# NbN (WC type): reaching a target lattice parameter c by varying the pressure

This entry searches for the pressure at which NbN (WC type) has a lattice parameter c of 2.863 Å, within 0.001 Å. All runs use AM05 in VASP 6.6.1. Runs are available only at 0, 3, 6, 9 and 12 GPa.

First run: 0 GPa, giving 2.871 Å. The value is too high, and pressure usually shortens the lattice parameters. So 6 GPa comes next. It gives 2.857 Å. A straight line through the last two runs reaches the target at about 3.4 GPa. The nearest setting available is 3 GPa. It gives 2.864 Å. This meets the target of 2.863 Å. No further runs.